## Finding the biaxial strain in the (001) plane that gives GdVO4 (I4_1/amd) a target volume per atom

This search looks for the biaxial strain in the (001) plane that brings the volume per atom of GdVO4 (I4_1/amd) to 14.48 Å³, to within 0.04 Å³, using PBE calculations in VASP 6.6.1. Runs are available only at the following settings: -2, -1, 0, +1 and +2 %.

The search starts at 0 %, where the result is 14.08 Å³.
It is known that stretching a crystal usually gives it more volume. As the value so far is too low, +2 % is the appropriate next setting. It yields 14.50 Å³.
With this result inside the tolerance, the workflow finishes after two runs.
By interpolation, the setting for exactly 14.48 Å³ is about +1.90 %.